Among 13 crystals that contain hafnium, the workflow searches for one with a Drude plasma energy of 6.59 eV within 0.20 eV. The Drude plasma energy is obtained from PBE calculations in Quantum ESPRESSO, one candidate at a time.

Before the search begins, the volume per atom of each candidate is taken from earlier calculations and listed in the table that follows.

| candidate | structure | volume per atom (Å³) |
|---|---|---|
| HfMoSi | half-Heusler | 19.4 |
| HfAl3 | I4/mmm | 17.4 |
| ZrHfN2 | P-6m2 | 11.9 |
| ZrHfN2 | P4/mmm | 11.9 |
| ZrHfC2 | R-3m | 12.8 |
| HfC | rock salt | 12.6 |
| HfTiCN | P4/mmm | 11.1 |
| HfRu | CsCl type | 17.1 |
| HfB2 | P6/mmm | 10.0 |
| ZrHf | WC type | 23.0 |
| ZrHf | C2/m | 23.0 |
| HfTaC2 | P4/mmm | 11.8 |
| HfN | rock salt | 11.7 |

Previous results for crystals that contain hafnium point to a common trend, in which candidates with a larger volume per atom mostly have a lower Drude plasma energy. This trend is used to pick the next candidate.

The first candidate is ZrHf (C2/m), with a calculated Drude plasma energy of 3.93 eV. To bring the value up, the next candidate should have a smaller volume per atom. The choice is HfRu, at 17.1 Å³, which gives 4.08 eV. Since the value is too low, a candidate with a smaller volume per atom is chosen next. This is HfN, whose volume per atom is 11.7 Å³, and its result is 9.11 eV. The result is above the target. The search therefore moves to a crystal with a larger volume per atom, ZrHfC2 (12.8 Å³), which gives 3.31 eV. The result is below the target. The search therefore moves to a crystal with a smaller volume per atom, ZrHfN2 (P-6m2) (11.9 Å³), which gives 4.86 eV. Because the value is too low, the search turns to HfTaC2, which has a smaller volume per atom (11.8 Å³). The calculation gives 6.51 eV. This crystal is the one that was looked for, so the search ends here.